Which of 11 sheets that contain oxygen has an electron affinity of 0.85 eV, within 0.20 eV? To find out, we calculate the electron affinity for one candidate after another with r2SCAN+D3(BJ) in the unnamed plane-wave code.

Below is the band gap of every candidate as obtained in earlier calculations.

| candidate | form | band gap (eV) |
|---|---|---|
| LaYI2O2 | 2 layers | 4.1 |
| CaCl2O4 | 2 layers | 3.1 |
| MgMn2O8 | single layer | 2.1 |
| AlHO2 | 2 layers | 5.2 |
| Al2Si4O11 | single layer | 5.2 |
| BiBrO | single layer | 2.9 |
| CdMoTeO6 | 2 layers | 3.5 |
| Sn2O3 | 2 layers | 2.0 |
| MgSn2O3 | 2 layers | 0.6 |
| ZnH2O2 | 3 layers | 3.0 |
| GaHO2 | single layer | 3.4 |

For sheets that contain oxygen, earlier results suggest that the band gap and the electron affinity mostly move in opposite directions, so those with a larger band gap tend to have a smaller electron affinity. This guides the choice.

The search begins with MgSn2O3, at 3.65 eV.

Because the result is too high, we choose BiBrO next, whose band gap of 2.9 eV is larger. Its value is 4.68 eV.

The result for BiBrO moved away from the target, against the rule of thumb, so the band gap is clearly not all that counts. The search continues. Because the result is too high, we choose AlHO2 next, whose band gap of 5.2 eV is larger. Its value is 0.73 eV.

Since the result agrees with the target value, 0.85 eV, within the tolerance, this is the crystal we wanted.